Which of the crystals that contain aluminium has the wanted volume per atom

Task: among 17 crystals that contain aluminium, find one with a volume per atom of 33.474 Å³, within 0.700 Å³. The volume per atom is calculated one candidate at a time with PBE in VASP.

For all candidates, the mean atomic mass is available beforehand:

| candidate | structure | mean atomic mass (u) |
|---|---|---|
| AlIn4As4P | Cm | 81.7 |
| AlCu2IN2 | I-4m2 | 51.5 |
| AlCu2Ru | P4/mmm | 63.8 |
| AlSb3As2P2 | Pm | 75.5 |
| AlNO4 | I-4 | 17.5 |
| Al7InN8 | Cmmm | 26.0 |
| TiAl2GaAs4 | P-4m2 | 58.9 |
| MnAl4 | Im-3m | 32.6 |
| ErAl8Fe2Au2 | Cmcm | 68.4 |
| Al2GaF9 | P4/mmm | 24.6 |
| Al2CoCu | Heusler | 44.1 |
| Sc3AlN4 | Pm-3m | 27.2 |
| Mg10AlTl | C2 | 39.5 |
| Ti2Al3Cu | Cm | 40.0 |
| AlGa2As2N | P3m1 | 55.0 |
| Al5AsP4 | Imm2 | 33.4 |
| AlGaIn2Sb4 | Cm | 101.7 |

Among crystals that contain aluminium, those with a higher mean atomic mass mostly have a larger volume per atom, according to earlier results. The choice follows that. Starting with AlCu2IN2 gives 13.862 Å³. Below target, so AlGaIn2Sb4 is chosen for its higher mean atomic mass of 101.7 u. It yields 33.264 Å³. The search ends here, after two runs. This crystal is the one sought.